### Search over biaxial strain in the (0001) plane for a target density of Ni3Pt (R-3m)

A search was made for the biaxial strain in the (0001) plane that brought the density of Ni3Pt (R-3m) to 12.50 g/cm³, within 0.02 g/cm³, using calculations with MACE-MPA-0 in MACE 0.3.16. No settings other than -2.25, -1.5, -0.75 and 0 % could be used for the runs.

The initial setting was 0 %, for which 12.38 g/cm³ was obtained. The current value was too low, and because stretching a crystal usually lowers its density, the search turned to the side this implied. At -0.75 % the result was 12.49 g/cm³. This met the target of 12.50 g/cm³ within the tolerance, and no further runs were made.